Screening crystals of three elements for a target formation energy

Which of 16 crystals of three elements has a formation energy of −0.97 eV/atom, to within 0.10 eV/atom? To answer this, candidates are calculated one after another with PBEsol in ABINIT.

For all candidates, the mean atomic mass is available in advance, as shown below.

| candidate | mean atomic mass (u) |
|---|---|
| GaInO3 (C2/m) | 47 |
| ScB3N4 (P-43m) | 17 |
| TaPO5 (C2/m) | 42 |
| NbAg3Se4 (Imm2) | 92 |
| LiInO (P4/mmm) | 46 |
| Y2Sc3N5 (Immm) | 38 |
| Ge2Pb3C (P3m1) | 130 |
| Ni5SiAs (P4/mmm) | 57 |
| In2SbP (R3m) | 96 |
| Zr2CN (P-6m2) | 52 |
| CuAuSn2 (P-3m1) | 124 |
| LiCuO (Cmcm) | 29 |
| In2BrF (P4/mmm) | 82 |
| LiVF3 (R-3) | 23 |
| Cu3SbTe4 (P-43m) | 103 |
| ScGaN2 (P4/mmm) | 36 |

Since earlier results for crystals of three elements show a higher formation energy mostly where the mean atomic mass is higher, the candidates are chosen with this in view.

1. The first calculation, for LiVF3, gives −2.62 eV/atom.
2. As the result falls short of the target, the next candidate should have a higher mean atomic mass. In2BrF, at 82 u, is chosen and yields −0.91 eV/atom.

It is thus the crystal that was sought, and the search ends here.